Which of 8 crystals that contain sodium reaches a formation energy of -0.34 eV/atom, within 0.07 eV/atom? Each candidate is calculated in turn with MACE-MPA-0 in MACE 0.3.16.

The following table gives, for each candidate, the volume per atom obtained in earlier calculations.

```
candidate           volume per atom (Å³)
Ba4NaBi3O (I4/mcm)                36.947
Na5Sr2As3 (I4/mmm)                28.064
NaLaSn2O6 (C2/m)                  17.902
Na2ZnO2 (P2_1/c)                  13.746
Na3Ag3P2 (Pmmm)                   25.996
NaLaSO (P4/nmm)                   19.984
Na2Li2TeO (R-3m)                  20.920
Na3P (P6_3/mmc)                   23.471
```

Earlier results for crystals that contain sodium show that those with a larger volume per atom mostly have a higher formation energy. The choice of candidate follows this rule.

The first candidate is Na2Li2TeO, with a formation energy of -0.96 eV/atom.

The result is too low, which points to a larger volume per atom. The next candidate is therefore Na3Ag3P2, with a volume per atom of 25.996 Å³, and it gives -0.02 eV/atom.

A straight line through the two latest results suggests a volume per atom near 24.268 Å³. The remaining crystal closest to it is Na3P (23.471 Å³), with a result of -0.35 eV/atom.

The crystal sought is thus found, its value meeting the target of -0.34 eV/atom within the tolerance.